Goal: find the biaxial strain in the (0001) plane at which the minimum direct gap of ZrHfS4 (P-3m1) is 1.39 eV, give or take 0.01 eV. The calculations are done with PBE+D3(BJ) in VASP 6.6.1. The available settings are -1.6, -0.8, 0, +0.8 and +1.6 %, and no others can be run.

The first result, at 0 %, is 1.44 eV. That is too high, and from one run we cannot tell which way to go, so the second run is at -0.8 %. It gives 1.50 eV.

From a straight line through the last two points, the target should be at roughly +0.67 %. At +0.8 %, the nearest setting, we get 1.39 eV. With that, the result is inside the tolerance and no further runs are needed.

Every run from the steps above, in order:

| strain (%) | minimum direct gap (eV) |
|---|---|
| 0 | 1.44 |
| -0.8 | 1.50 |
| 0.8 | 1.39 |